### Selecting among crystals of space group C2 that contain selenium by band gap

This memo describes a search among 10 crystals of space group C2 that contain selenium for a crystal whose band gap is 1.55 eV, within 0.07 eV. Each candidate is calculated in turn with HSE06@PBE in GPAW 26.7.0. Before these calculations, the structures were relaxed with PBE.

Below is a table of the candidates and their known mean atomic mass.

| candidate | mean atomic mass (u) |
|---|---|
| Ge4Se5S3 | 65.13 |
| GaHgTeSe | 119.22 |
| Si3Se2O4 | 34.02 |
| Si2SnSe6 | 72.08 |
| CdHg5Se6 | 132.43 |
| Sn3Se2O4 | 64.23 |
| Te5Se | 119.50 |
| MgHg3Ge2Se8 | 100.22 |
| In2CdTe2Se2 | 107.88 |
| TeSe2 | 95.18 |

Earlier results for crystals of space group C2 that contain selenium show that those with a higher mean atomic mass mostly have a smaller band gap. This guides the choice of candidates.

The first candidate is In2CdTe2Se2, and its band gap comes out at 1.30 eV. The result is below the target. We therefore move to a crystal with a lower mean atomic mass, namely MgHg3Ge2Se8 (100.22 u), which gives 1.24 eV. The result for MgHg3Ge2Se8 moved away from the target, against the rule of thumb, so the mean atomic mass does not settle the matter on its own. The search continues. Since the value is too low, the next choice is TeSe2, with a lower mean atomic mass of 95.18 u. The result is 1.03 eV. With TeSe2, the value moved away from the target despite the rule of thumb, so the mean atomic mass is not the whole story. The search carries on from here. Since the value is too low, the next choice is Ge4Se5S3, with a lower mean atomic mass of 65.13 u. The result is 2.72 eV. This is too high, so the next candidate has a higher mean atomic mass: Si2SnSe6, whose mean atomic mass is 72.08 u. It gives 1.52 eV. With this result, the search for a crystal near 1.55 eV is complete.